Search among crystals of three elements for a wanted band gap

This search went through 12 crystals of three elements to find one with a band gap of 2.752 eV, within 0.200 eV, with the band gap obtained for each candidate in turn from G0W0@PBEsol calculations in VASP 6.6.1. The geometries came from an earlier relaxation with PBEsol. The table below gives the mean atomic mass of every candidate, which was known beforehand.

| candidate | mean atomic mass (u) |
|---|---|
| Tl3SbS3 (R3m) | 118.7 |
| K2AuAs (Cmcm) | 87.5 |
| Al3Sb2P (I-4m2) | 59.2 |
| TaCu3S4 (P-43m) | 62.5 |
| LiScO2 (I4_1/amd) | 21.0 |
| InBN2 (P-4m2) | 38.4 |
| GaAl3As4 (P-43m) | 56.3 |
| NaCoO2 (R-3m) | 28.5 |
| TiPtGe (half-Heusler) | 105.2 |
| KNbO3 (P4mm) | 36.0 |
| SrCdF4 (R-3m) | 46.0 |
| Be4TeO7 (F-43m) | 23.0 |

Previous results for crystals of three elements pointed to a smaller band gap in those with a higher mean atomic mass, and this served as the guide for the search.

1. The calculation for the first candidate, TiPtGe, gave 1.260 eV.
2. Because the last result was too low, K2AuAs, with a lower mean atomic mass of 87.5 u, was calculated next and gave 1.515 eV.
3. That was too low, so a crystal with a lower mean atomic mass came next: TaCu3S4, whose mean atomic mass was 62.5 u. It gave 2.750 eV.

With this result close enough to 2.752 eV, the search among the crystals was complete.